# A scan over the pressure to reach a wanted volume per atom for BaPbNCl (Pmm2)

For BaPbNCl (Pmm2), we look for the pressure at which the volume per atom comes to 25.4 Å³ within 0.2 Å³. All runs use r2SCAN and are done in the unnamed plane-wave code. Runs can be done at 0, 1.5, 3, 4.5 and 6 GPa, but not at any setting in between or beyond.

A first calculation at 0 GPa yields 27.3 Å³.

The value we have is too high, and we know that pressure lowers the volume per atom. That points us to 3 GPa. This run gives 25.4 Å³. This lies within the tolerance, and we stop here after two runs.